The aim is to find the pressure at which ScAg (CsCl type) has a Fermi velocity of 4.529 ×10⁵ m/s, to within 0.006 ×10⁵ m/s. The runs use PW91 in FLEUR. Before these calculations, the structures were relaxed with PBEsol. The settings available for the runs are 0, 2.5, 5, 7.5 and 10 GPa, and no others.

The search opens with a run at 0 GPa, which gives 4.420 ×10⁵ m/s.

The value from the first run, made at the extreme setting, is too low. With only one direction left, we take 2.5 GPa next. The result is 4.491 ×10⁵ m/s.

A straight line through the last two runs reaches the target at about 3.8 GPa. The nearest available setting is 5 GPa, which gives 4.515 ×10⁵ m/s.

From the last two runs, a linear estimate points to 6.5 GPa. Rounding to the nearest available setting, we run at 7.5 GPa and obtain 4.533 ×10⁵ m/s.

This meets the target of 4.529 ×10⁵ m/s within the tolerance. The search is complete.